Finding the strain along [100] under uniaxial stress at which LaYCo4Au4As4 (Pm) has the desired maximum atomic spin moment

The aim is to find the strain along [100] under uniaxial stress at which the maximum atomic spin moment of LaYCo4Au4As4 (Pm) comes to 0.543 μB, within 0.004 μB. Calculations with PBEsol in the unnamed code are used for this. Runs may be made at -1, 0, +1 and +2 %. No other settings are possible.

A first run is made at 0 %. It gives 0.499 μB. The value is too low, but a single run does not indicate the direction. A second run at +2 % gives 0.551 μB. With the target between the values at 0 % and +2 %, the next setting is +1 %. It yields 0.533 μB. Result: no setting found. The target (0.543 μB) lies between the values from +1 % and +2 %, two neighbouring settings, and both miss the tolerance. The closest value is 0.551 μB, from +2 %. A linear estimate between them gives about +1.6 %.